We sought the biaxial strain in the (10-10) plane at which the volume per atom of NbMoN2 (P-3m1) reaches 10.027 Å³ to within 0.020 Å³, using PBEsol calculations in GPAW 26.7.0. Runs are available at -1, 0, +1 and +2 % and at no other settings.

The first run was performed at 0 % and gave 10.137 Å³. The current result was too high, and given that stretching a crystal usually gives it more volume, the appropriate next setting was -1 %. This run returned 10.015 Å³. The result is within the tolerance, and no further runs were needed. In total the search took two runs. Interpolating between the runs, exactly 10.027 Å³ would be reached at about -0.90 %.